LaNi5 (P6/mmm): solving for the biaxial strain in the (0001) plane at a given volume per atom

The task is to find the biaxial strain in the (0001) plane that puts the volume per atom of LaNi5 (P6/mmm) at 14.19 Å³, with a tolerance of 0.03 Å³. We calculate with PET-OMat-S, using UPET. The available settings are -1.6, -0.8, 0, +0.8 and +1.6 %. There are no runs at any other setting.

We start at +0.8 %. That gives 14.34 Å³.
The value so far is too high. Since stretching a crystal usually gives it more volume, the next setting to try is -0.8 %, on the side that this points to. It gives 14.06 Å³.
A linear estimate from the last two runs gives about -0.06 %. The closest available setting is 0 %, and it gives 14.20 Å³.
0 % gives 14.20 Å³, which meets the target of 14.19 Å³. That took three runs.

The table below repeats each run from the text above, in chronological order.

| strain (%) | volume per atom (Å³) |
|---|---|
| 0.8 | 14.34 |
| -0.8 | 14.06 |
| 0 | 14.20 |